We want the pressure at which AlGaIn2S6 (P-6m2) has a band gap of 0.863 eV, within 0.007 eV. To find it, runs are made with r2SCAN in VASP 6.6.1. The choice of settings is limited to 0, 0.5, 1, 1.5 and 2 GPa, and no further values can be calculated.

The first run, at 0 GPa, gives 0.759 eV. With the first run already at an end of the range and its value too low, there was just one direction left to go. Moving that way to 1 GPa gave 0.829 eV. Drawing a straight line through the last two results, we expect the target at about 1.49 GPa. The nearest setting we can use is 1.5 GPa. It gives 0.862 eV. Since this is close enough to 0.863 eV, the search ends at this point.